Which of 12 crystals of space group R3m has a Debye temperature of 455 K, within 10 K? The Debye temperature is calculated with MACE-MPA-0 in MACE 0.3.16, one candidate at a time.

Known beforehand for all candidates is the mean atomic mass, given here:

| candidate | mean atomic mass (u) |
|---|---|
| Ti2Co7Mo4 | 69 |
| Zn5SeS4 | 53 |
| Mg2Zn3Se5 | 64 |
| In4SbAsP2 | 90 |
| Al3InSbAs3 | 68 |
| Ti7TaC4 | 47 |
| HfTiTa2Si4 | 88 |
| Hf2NbCr2N5 | 62 |
| Al4InSb5 | 83 |
| ZrTaSiC | 78 |
| Cd4Te2SeS | 102 |
| HfTi2Nb2N5 | 53 |

Previous results on crystals of space group R3m indicate that the Debye temperature is mostly lower when the mean atomic mass is higher. This trend directs the search. Run 1: Zn5SeS4, with a Debye temperature of 322 K. This is too low, so the next candidate has a lower mean atomic mass: Ti7TaC4, with 47 u. It gives 449 K. The search ends with this crystal.